We look for the biaxial strain in the (110) plane at which SiO2 (rutile) has a minimum direct gap of 5.212 eV, within 0.080 eV. The runs use LDA in SIESTA. Only the following settings are available for calculation: 0, +1.5, +3 and +4.5 %.

A first calculation at 0 % returns 5.683 eV. The first run lies at a limit of the range, and its result is too high. Only one direction is left. The run at +1.5 % gives 5.168 eV. This meets the target 5.212 eV within the tolerance. The search ends, having taken two runs. Interpolation between the runs gives about +1.37 % for exactly 5.212 eV.